The question is which biaxial strain in the (110) plane gives Cs2LiYCl6 (Fm-3m) an in-plane stress of -0.173 GPa, to within 0.030 GPa. I answered it with MACE-MPA-0 calculations in MACE. Runs are only available at -1, -0.5, +0.5 and +1 %.

First run at +1 %, result 0.341 GPa.

More stretching needs more tensile stress. With the current value too high, that points to +0.5 %, and the run there gives 0.171 GPa.

The last two runs, joined by a straight line, put the target near -0.51 %. The closest available, -0.5 %, gives -0.173 GPa.

Close enough to -0.173 GPa, so that ends the search after three runs.

Every run above is in the table below, in the order it was made.

| strain (%) | in-plane stress (GPa) |
|---|---|
| 1 | 0.341 |
| 0.5 | 0.171 |
| -0.5 | -0.173 |